## Thickness of a film with (100) faces required for a target mean nearest-neighbour distance in Ni2SiGe (Pmn2_1)

At which thickness of a film with (100) faces does the mean nearest-neighbour distance of Ni2SiGe (Pmn2_1) come to 2.2923 Å, within 0.0010 Å? Calculations with SevenNet-l3i5 in SevenNet 0.13.0 are used to answer this. Results can be obtained for 5.1, 6.8, 8.5 and 10.2 Å, and for no setting in between or beyond.

The initial run is at 10.2 Å. It gives 2.3013 Å.

The first run used the setting at one end of the range. Its value was too high. Only settings on one side are left, so 8.5 Å is next. It gives 2.2921 Å. This is within the tolerance, and the search ends here.